# Choosing from crystals of space group P4mm by maximum atomic spin moment

The question is which of 9 crystals of space group P4mm has a maximum atomic spin moment of 1.917 μB, within 0.100 μB. The maximum atomic spin moment is calculated with WC in Quantum ESPRESSO, one candidate at a time. The crystal structures had been relaxed with PBE before these calculations. Below is the density of states near the Fermi level of each candidate, taken from earlier calculations.

```
candidate,DOS within 0.2 eV of the Fermi level (states/eV per atom)
Co2Cu4PdPt,0.75
MnFeCo3Ni3,1.01
MnFeNi3Pt3,0.72
FeNi2Pt,1.20
MnFeNi3Pd3,0.70
Mn3GaFe3Ge,0.72
CoNi2Pt,1.31
TiAlNiCu,0.84
Ni2PdPt,1.46
```

For crystals of space group P4mm, earlier results show a smaller maximum atomic spin moment mostly in those with a higher density of states near the Fermi level. The search follows this.

MnFeCo3Ni3 comes first. The calculation gives 3.035 μB.

The result is above the target, so I took CoNi2Pt, with a higher density of states near the Fermi level of 1.31 states/eV per atom. It gives 1.912 μB.

CoNi2Pt gives 1.912 μB, which meets the target. The search took two runs.